The aim was to find the biaxial strain in the (010) plane at which Al2In2SeS3 (Pm) attained an in-plane stress of 1.4 GPa within 0.2 GPa. Calculations were performed with PBEsol in GPAW. Only the settings -1.5, -0.75, +0.75 and +1.5 % were available for the calculations.

At +0.75 %, the initial run resulted in 0.8 GPa. It is known that more stretching needs more tensile stress. As the current value was too low, +1.5 % was tried next and yielded 1.4 GPa. This met the target of 1.4 GPa within the tolerance, completing the search after two runs.